Calculations with PBE in GPAW 26.7.0 were used to find at which biaxial strain in the (11-20) plane the strain normal to the plane of Ga2AsP (R3m) came to -0.782 %, within 0.080 %. Only -1.5, -0.75, +0.75 and +1.5 % were available as settings for the runs.

The search began at -0.75 %, which gave 0.423 %.

The last value was too high. The next setting, +1.5 %, was taken from the side indicated by the fact that a crystal that is stretched in a plane usually gets thinner across it, and the run gave -0.753 %. This met the target within the tolerance. In all, two runs were made.